### The minimum direct gap of crystals that contain indium and the search for a set value

The task: find, among 11 crystals that contain indium, one with a minimum direct gap of 0.61 eV, to within 0.08 eV. Each candidate is calculated separately with WC in SIESTA. The crystal structures were relaxed beforehand with PBE. We already have the mean atomic mass for all candidates. They are listed here.

```
candidate   structure  mean atomic mass (u)
AlGaIn2N4          Pm                 47.80
Sr2In2O5         Ima2                 53.88
LuScIn2O6       P-3m1                 54.56
In2O3            C2/m                 55.53
ScInO3            R3c                 41.55
Al3In3AsP5       Pmm2                 54.60
Sc4InN5          C2/m                 36.47
Al2GaInO6          R3                 33.45
AlIn3O6            R3                 46.74
Al2GaInN4          Pm                 36.82
AlIn5N6            R3                 57.09
```

We use a trend from earlier results. In crystals that contain indium, the minimum direct gap is mostly smaller when the mean atomic mass is higher.

We start with AlIn5N6. The result is 0.22 eV.

Too low. We move to a lower mean atomic mass and pick Sr2In2O5, whose mean atomic mass is 53.88 u. This gives 0.99 eV.

A straight line through the last two results puts the target at a mean atomic mass of about 55.46 u. Of the remaining candidates, In2O3 comes nearest (55.53 u). It gives 0.56 eV.

So this is the crystal we were looking for.